## Pressure and the density of PtSnSe2S2 (Pm)

Calculations with PBE+D3(BJ) in the unnamed code show at which pressure the density of PtSnSe2S2 (Pm) comes to 7.34 g/cm³, within 0.05 g/cm³. The calculations can be done at 0, 2, 4 and 8 GPa only.

First, a run at 0 GPa. It gives 6.97 g/cm³. The current result is too low. Because pressure raises the density, the search turned to 4 GPa, which gave 7.57 g/cm³. The last two runs define a straight line. It meets the target near 2.5 GPa. The nearest setting we can use is 2 GPa, which gives 7.31 g/cm³. This matches the target within the tolerance, so the search ends after three runs.